**A target maximum zone-centre phonon frequency without LO shift among crystals of space group I-4m2**

Among 11 crystals of space group I-4m2, we look for a maximum zone-centre phonon frequency without LO shift of 863 cm⁻¹, within 20 cm⁻¹. Calculations with PET-OMAD-S in UPET handle one candidate at a time.

The following table lists the known mean atomic mass of each candidate:

| candidate | mean atomic mass (u) |
|---|---|
| Si4SnC5 | 29.1 |
| Hg5Se4S | 135.1 |
| TiMoC | 51.9 |
| ScSnSbS4 | 59.1 |
| HfMoN | 96.1 |
| Zn2BeSe3 | 62.8 |
| Ga3Sb2As | 87.9 |
| Sc2GeTe4 | 96.1 |
| Mg5TeSe4 | 56.5 |
| Mg2CdS3 | 42.9 |
| PbBi2Te4 | 162.2 |

For crystals of space group I-4m2, the mean atomic mass and the maximum zone-centre phonon frequency without LO shift tend to move in opposite directions. Earlier results show that a higher mean atomic mass mostly means a lower maximum zone-centre phonon frequency without LO shift. The search follows that hint.

The first calculation is for Zn2BeSe3. It yields 505 cm⁻¹. The result is too low. The next pick is Si4SnC5, with a lower mean atomic mass of 29.1 u. It returns 857 cm⁻¹. That makes this crystal the answer. It took two runs to find it.